**Screening crystals that contain copper for a chosen maximum zone-centre phonon frequency without LO shift**

Which of these 15 crystals that contain copper has a maximum zone-centre phonon frequency without LO shift of 361.1 cm⁻¹, within 30.0 cm⁻¹? We calculate the maximum zone-centre phonon frequency without LO shift one candidate at a time with SevenNet-l3i5 in SevenNet.

Earlier calculations give the mean nearest-neighbour distance of each candidate. The table below lists them.

| candidate | structure | mean nearest-neighbour distance (Å) |
|---|---|---|
| Cu3Si4O12 | Im-3 | 1.815 |
| LiBeCuIr | F-43m | 2.427 |
| In3CuAg | P3m1 | 2.806 |
| Cu2SiO3 | Cmc2_1 | 1.721 |
| LiCuCl2 | P4/mmm | 2.525 |
| MnCu2SiS4 | Pmn2_1 | 2.222 |
| GaCu2Ag4Si | R-3m | 2.721 |
| NaCuRe2O8 | I-4 | 1.826 |
| InCuF4 | R-3m | 2.222 |
| GaCuS2 | P3m1 | 2.256 |
| ZrCdCu2Se4 | I-42m | 2.507 |
| Cu2HgSiTe4 | Pmn2_1 | 2.609 |
| NaCuF2 | P4/mmm | 2.282 |
| AlCuF4 | Cmmm | 1.879 |
| AlIn2Cu3O6 | P-3m1 | 1.922 |

We can use what is known for crystals that contain copper. In earlier results, those with a larger mean nearest-neighbour distance mostly had a lower maximum zone-centre phonon frequency without LO shift, so that is how we pick.

First up is ZrCdCu2Se4, which gives 221.8 cm⁻¹. Since that is too low, we choose NaCuF2, with a smaller mean nearest-neighbour distance of 2.282 Å, and obtain 283.1 cm⁻¹. From the last two results, a straight line gives a mean nearest-neighbour distance of about 1.996 Å. Closest among the rest is AlIn2Cu3O6 at 1.922 Å, which gives 718.7 cm⁻¹. Above the target, so a larger mean nearest-neighbour distance is next: GaCuS2 with 2.256 Å. Result: 366.0 cm⁻¹. That matches the target 361.1 cm⁻¹ within the tolerance, so this is the crystal we wanted.